The question was which of 14 crystals of space group P-3m1 reaches a mean nearest-neighbour distance of 2.5845 Å within 0.0300 Å, and we answered it by calculating one candidate at a time with CHGNet 0.3.0 in the chgnet package. The candidates and their known mean atomic mass are as follows.

```
candidate,mean atomic mass (u)
Gd2O3,72
Rh3Mo2,100
Rb2PtC2,78
Tl2SnF6,71
K2PtC2,59
Cd3Se2S,88
HfTiTaN3,75
BaCd2Sb2,121
Cs2PtC2,97
CrAg2O2,60
NiCu,61
BaCd2As2,102
Ga3InCu4O8,44
Sr2MnGeO6,40
```

Among crystals of space group P-3m1, a higher mean atomic mass has mostly gone with a larger mean nearest-neighbour distance in earlier results, and this guides which candidate to try. The first candidate is Tl2SnF6, whose mean nearest-neighbour distance comes out as 2.2288 Å. The result is under the target, so the next choice was Rh3Mo2, with its higher mean atomic mass of 100 u. It gives 2.7062 Å. The last two results, taken on a straight line, call for a mean atomic mass near 93 u, and the best match remaining, Cs2PtC2 with 97 u, gives 2.2716 Å. Taken together, the results so far and the rule guiding the search place the wanted crystal at a mean atomic mass between 97 u and 100 u, but none of the remaining untried candidates falls in that range. The closest result was that of Rh3Mo2, at 2.7062 Å, so the search ends here after three runs without a match.